### Screening crystals of space group Cm that contain arsenic for a wanted volume per atom

Question: which of 9 crystals of space group Cm that contain arsenic has a volume per atom of 23.257 Å³, within 0.500 Å³? The volume per atom is calculated for one candidate at a time, with LDA in CP2K. The mean atomic mass, already known, is listed for each candidate:

| candidate | mean atomic mass (u) |
|---|---|
| AlGa2InAs4 | 72.62 |
| Al3B3AsN5 | 21.53 |
| B2AsN | 27.64 |
| Sb2As2Te3S3 | 87.23 |
| AlGaIn2SbAs3 | 84.11 |
| Ti2As3P2Cl3 | 48.88 |
| Al7As2P3N2 | 32.83 |
| Ti2As3P2Br3 | 62.22 |
| Ti2As3P2I3 | 76.31 |

Guide for the choice: in earlier results for crystals of space group Cm that contain arsenic, mean atomic mass and volume per atom mostly rise together.

First candidate: Ti2As3P2I3, with a volume per atom of 23.931 Å³. Since the value is too high, a crystal with a lower mean atomic mass is chosen next. This is AlGa2InAs4, with 72.62 u, and it gives 23.521 Å³. Search ends at AlGa2InAs4, which gives 23.521 Å³.